The question here is which biaxial strain in the (0001) plane sets the minimum direct gap of Ge3Sn3N8 (P-6) to 1.86 eV, within 0.03 eV, and we answer it with HSE06@PBE calculations in GPAW 26.7.0. A relaxation with PBE provides the crystal structures used here. The available settings are -2.4, -1.2, 0, +1.2 and +2.4 %, and no others.

We start at 0 % and obtain 1.74 eV. To find the direction from a value that is too low, we add a run at −2.4 %, which yields 1.96 eV.

The last two runs, joined by a straight line, point to about −1.3 %. At −1.2 %, the nearest available setting, the result is 1.87 eV. This lies within the tolerance of the target, so the search ends.

The following table summarises all of these runs in the sequence in which they are carried out.

| strain (%) | minimum direct gap (eV) |
|---|---|
| 0 | 1.74 |
| −2.4 | 1.96 |
| −1.2 | 1.87 |